The question here is which of 13 crystals of space group C2/m that contain carbon has a transverse speed of sound of 4.4 km/s, to within 0.1 km/s. I calculated the transverse speed of sound of the candidates one after another with PET-OMAD-S, using UPET 0.3.1.

The following table lists the mean atomic mass, already known for every candidate.

```
candidate	mean atomic mass (u)
Zr2Hf2CN3	74.18
ZrTiC2	40.78
Ta2NbW2C5	88.25
HfTa4C5	96.23
TiTa2VC4	63.59
Ta3NbC4	85.47
Mo6C5	57.80
TaV2MoC4	53.35
Zr3Ti2VC6	41.03
Ti6C5	31.57
Ti3CN2	30.60
Hf6Al2CN	115.09
TaNb5C2N4	60.46
```

For crystals of space group C2/m that contain carbon, previous results indicate that the transverse speed of sound is mostly lower when the mean atomic mass is higher. This guided my selection.

I began with HfTa4C5 and found a transverse speed of sound of 3.4 km/s. This is too low, so I turned to a crystal with a lower mean atomic mass: Zr2Hf2CN3, whose mean atomic mass is 74.18 u. It gave 3.8 km/s. A straight line through the last two results puts the target at a mean atomic mass of about 41.10 u. Of the remaining candidates, Zr3Ti2VC6 comes closest, at 41.03 u, and it gave 5.2 km/s. Drawing a straight line through the two most recent points, I expect the target at a mean atomic mass of roughly 59.97 u. I therefore calculated TaNb5C2N4, whose mean atomic mass of 60.46 u is the closest left, and obtained 3.9 km/s. A linear estimate from the last two results places the target near a mean atomic mass of 52.99 u. The nearest remaining candidate is TaV2MoC4, with 53.35 u, which gave 4.2 km/s. The search did not yield a crystal with the target value of 4.4 km/s. From the trend in my results and the rule I followed, the mean atomic mass of such a crystal should lie between 41.03 u and 53.35 u, but no candidate that I have not yet computed falls there. The closest was TaV2MoC4, with 4.2 km/s.